Sought here is the strain along [100] under uniaxial stress that gives PdPtSi2 (Pmn2_1) a volume per atom of 14.845 Å³ within 0.006 Å³. The values come from PBEsol in CP2K. At settings other than -3, -2, -1 and 0 %, no runs can be done.

First run: -3 %, giving 14.732 Å³. It is known that stretching a crystal usually gives it more volume. With the current value too low, that points to -1 %, and the run there gives 14.811 Å³. Drawing a straight line through the last two points puts the target near -0.1 %, so 0 % comes next and gives 14.848 Å³. This falls within the tolerance, so the search for 14.845 Å³ ends with three runs.